# The change in volume per atom of point defects in crystals that contain selenium: finding a suitable crystal

The problem is to find which of 10 point defects in crystals that contain selenium has a change in volume per atom of 1.15 %, within 0.10 %. The change in volume per atom is calculated with PBE+D3(BJ) in VASP, for one candidate at a time.

The distance to the site's neighbours of each candidate is known from earlier calculations and is listed in the following table.

| candidate | crystal structure | defect | mean distance to neighbours (Å) |
|---|---|---|---|
| Hf5Se2S8 | P-3m1 | As-doped, cell of 45 atoms | 2.6784 |
| Hf2Te2SeS | P3m1 | As-doped, cell of 24 atoms | 2.6154 |
| Al4TeSe2S | P3m1 | 25% Sn, +0.75% biaxial strain in the (0001) plane | 2.6951 |
| W3MoTe4Se4 | P3m1 | P-doped, cell of 36 atoms | 2.4276 |
| Mo4Se7S | P3m1 | Cl-doped, cell of 36 atoms | 2.4797 |
| Hf3TeSe3S2 | P3m1 | As-doped, cell of 36 atoms | 2.6583 |
| Mo4Te3SeS4 | P3m1 | 25% V | 2.3847 |
| Mo3TeSe4S | Cm | P-doped, cell of 27 atoms | 2.4185 |
| PtSnSe3S | P3m1 | Bi-doped, cell of 24 atoms | 2.9473 |
| GaIn3Se3S | P3m1 | P-doped, −1.5% biaxial strain in the (0001) plane, cell of 32 atoms | 2.3526 |

Among point defects in crystals that contain selenium, a larger distance to the site's neighbours has mostly gone together with a larger change in volume per atom in earlier results. We use this tendency to choose among the candidates.

1. The first calculation, for As-doped Hf5Se2S8, yields a change in volume per atom of -0.98 %.
2. The result falls short of the target. We therefore turn to Bi-doped PtSnSe3S, whose distance to the site's neighbours is larger at 2.9473 Å, and obtain 2.05 %.
3. As the result is too high, we proceed to Al4TeSe2S with 25% Sn, whose distance to the site's neighbours of 2.6951 Å is smaller. The calculation gives 0.52 %.

Let us summarize the search. Following its rule and the results gathered, one expects the desired crystal to have a distance to the site's neighbours no lower than 2.6951 Å and no higher than 2.9473 Å. Inspection of the remaining candidates shows that none has a distance to the site's neighbours in this interval, so the search yields no crystal. For comparison, Al4TeSe2S with 25% Sn gave the closest value, 0.52 %, over the three runs carried out.